Screening of crystals that contain hafnium by longitudinal speed of sound

The aim is to identify which of 9 crystals that contain hafnium has a longitudinal speed of sound of 4.024 km/s within 0.100 km/s. Candidates are calculated one after another with SevenNet-0 in SevenNet 0.13.0. For all candidates, the mean atomic mass is available in advance, as listed below.

| candidate | mean atomic mass (u) |
|---|---|
| ZrHfSnO6 (P3m1) | 53.82 |
| Zr3HfN4 (P4/mmm) | 63.52 |
| Zr4HfP3C2 (R-3m) | 66.03 |
| HfTiPb2O6 (P4mm) | 73.68 |
| Hf2Ti2NbC4N (Imm2) | 60.77 |
| Ba4HfSn3O12 (Im-3m) | 63.80 |
| BaSrHfTiO6 (F-43m) | 54.73 |
| HfTiCu3 (P2_1/m) | 83.40 |
| Hf2CoCu (P4/mmm) | 119.86 |

The choice of candidates is guided by earlier results for crystals that contain hafnium, in which a higher mean atomic mass mostly goes with a lower longitudinal speed of sound.

1. As the first candidate, Zr3HfN4 is calculated, and its longitudinal speed of sound comes out as 6.789 km/s.
2. The last result exceeds the target. A candidate with a higher mean atomic mass is therefore calculated: Hf2CoCu (119.86 u), which yields 3.694 km/s.
3. This result is below the target, so a crystal with a lower mean atomic mass is taken next: HfTiCu3, whose mean atomic mass is 83.40 u. It gives 4.272 km/s.

The search was ended at this stage. According to the guiding rule and the values computed so far, a mean atomic mass between 83.40 u and 119.86 u would be required. None of the untried candidates has a mean atomic mass in that range. The closest value, 4.272 km/s, was obtained for HfTiCu3.